Among 11 crystals that contain bismuth, the aim was to find one whose Fermi velocity is 4.0 ×10⁵ m/s, give or take 0.2 ×10⁵ m/s. Each candidate was calculated in turn with PBE, using GPAW. Earlier calculations already give us the mean nearest-neighbour distance for every candidate, listed here:

| candidate | mean nearest-neighbour distance (Å) |
|---|---|
| ZnSnBiP (Pmm2) | 2.562 |
| SnPbBiP (R3m) | 2.804 |
| LuYBiSb (R3m) | 3.081 |
| AuPdSnBi (P3m1) | 2.815 |
| Mg2Bi (I4/mmm) | 3.252 |
| CuAgSnBi (P3m1) | 2.740 |
| RhBi (NiAs type) | 2.806 |
| GaInBiAs (P3m1) | 2.688 |
| Cu2BiBr (P-6m2) | 2.780 |
| CoCuSnBi (P3m1) | 2.590 |
| Zn2PbBi (Pm) | 2.826 |

Past results for crystals that contain bismuth show the mean nearest-neighbour distance and Fermi velocity rising together for the most part, with a larger mean nearest-neighbour distance generally meaning a higher Fermi velocity. That shaped the order of the search. The first candidate was CoCuSnBi, with a Fermi velocity of 4.6 ×10⁵ m/s. With the result too high, I turned to ZnSnBiP, which has a smaller mean nearest-neighbour distance (2.562 Å), and obtained 4.0 ×10⁵ m/s. This crystal fits the target, so no further candidates needed checking.